Using VASP 6.6.1 with PBE, we search for the strain along [0001] under uniaxial stress at which the Fermi velocity of ZrMoC2 (R-3m) equals 4.829 ×10⁵ m/s, allowing 0.008 ×10⁵ m/s. Runs can be performed at -3.6, -2.4, -1.2 and 0 %, but not at any intermediate setting.

Starting at 0 %, we obtain 4.874 ×10⁵ m/s.

The first run used an end setting of the range and gave a value that is too high, so only settings on one side remain. We therefore continue with -2.4 %, which gives 4.780 ×10⁵ m/s.

The last two runs suggest, on a straight line, a setting of about -1.1 %. We use -1.2 % and get 4.834 ×10⁵ m/s.

This is within the tolerance, so the search ends here after three runs.

All the runs described above appear in the following table, in the order in which they were made.

```
strain (%)  mean Fermi velocity (×10⁵ m/s)
0                                    4.874
-2.4                                 4.780
-1.2                                 4.834
```